**Adjustment of the density of states near the Fermi level of NiAs (NiAs type) by pressure**

The aim is to determine the pressure for which NiAs (NiAs type) attains a density of states near the Fermi level of 0.448 states/eV per atom, within a tolerance of 0.005 states/eV per atom. The calculations are carried out in GPAW 26.7.0 with LDA. Calculations are available only at the following settings: 0, 5, 10 and 15 GPa.

Starting at 5 GPa, the value obtained is 0.511 states/eV per atom. As the result exceeds the target and the direction of change is not yet known, a further run follows at 0 GPa, giving 0.546 states/eV per atom. A linear estimate based on the last two results places the target near 14.0 GPa. The closest setting that can be used is 15 GPa, and it yields 0.450 states/eV per atom. This lies within the tolerance around the target of 0.448 states/eV per atom, and the search ends after three runs.